Task: find the biaxial strain in the (001) plane at which the volume per atom of Cu2O (Pn-3m) reaches 12.597 Å³ within 0.004 Å³, using PBEsol calculations in VASP. The calculations can be run at -1.2, 0, +1.2 and +2.4 % and at no other setting.

A first run at 0 % yields 12.627 Å³. Stretching a crystal usually gives it more volume. With the value too high, the search moves to −1.2 %, which gives 12.595 Å³. The target of 12.597 Å³ is met within the tolerance, and the search stops here. Exactly 12.597 Å³ would need about −1.13 %, by interpolation between runs.